One by one, 13 crystals of space group R3m can be calculated with G0W0@PBE in VASP 6.6.1. The question is which of them has a minimum direct gap of 4.827 eV, within 0.200 eV. The atomic positions and cell shapes were taken from PBE+D3(BJ) relaxations done beforehand.

The mean atomic masses of all candidates are known from the start:

```
candidate  mean atomic mass (u)
WS2                       82.65
SbAsTeSe2                 96.44
LiYNCl                    36.33
Sc2Te2Se                  84.82
BiAsTeSe2                113.89
WTeSe                    130.14
LiHO                       7.98
Mg2PCl                    28.76
ScInTeSe2                 89.06
As2Te2S                   87.42
MoSe2                     84.63
Mg2AsBr                   50.86
Mg2PI                     51.62
```

The search is guided by earlier results for crystals of space group R3m, in which a higher mean atomic mass usually came with a smaller minimum direct gap.

We begin with WS2. Its minimum direct gap comes out as 2.406 eV. The value is below the target, so the next choice is LiYNCl, with a lower mean atomic mass of 36.33 u, and it gives 4.755 eV. That matches the target of 4.827 eV within the tolerance, so the search ends with this crystal.